The question here is which of the 10 crystals of space group P2/m comes to a band gap of 4.3 eV, to within 0.3 eV. Calculations are done one candidate at a time, with PBE0 in VASP 6.6.1. Structures were taken as relaxed with PBE prior to the calculations reported here.

For reference, the mean atomic mass of every candidate is given below.

| candidate | mean atomic mass (u) |
|---|---|
| InCu7O4 | 52 |
| MgZnSi2N4 | 25 |
| LaYF6 | 43 |
| CsRbCdSnI6 | 121 |
| Na5AgF6 | 28 |
| LaLuF6 | 53 |
| LaScF6 | 37 |
| Pb6Se5S | 139 |
| Gd4SeSO4 | 80 |
| Si3GeO8 | 24 |

The choice was guided by earlier results for crystals of space group P2/m: where the mean atomic mass is higher, the band gap is mostly smaller.

The search begins with LaYF6, whose band gap comes out at 10.0 eV. To bring the value down, a candidate with a higher mean atomic mass is needed. Pb6Se5S, whose mean atomic mass is 139 u, gives 1.5 eV. With the result too low, the next choice is CsRbCdSnI6, which has a lower mean atomic mass (121 u). The calculation gives 2.1 eV. On a linear estimate the target corresponds to a mean atomic mass of about 55 u. Among those left, LaLuF6 lies closest with 53 u. Its result is 9.8 eV. As the result exceeds the target, the next candidate has a higher mean atomic mass. Gd4SeSO4 (80 u) yields 4.3 eV. The result lies within the tolerance, which makes this the crystal being looked for.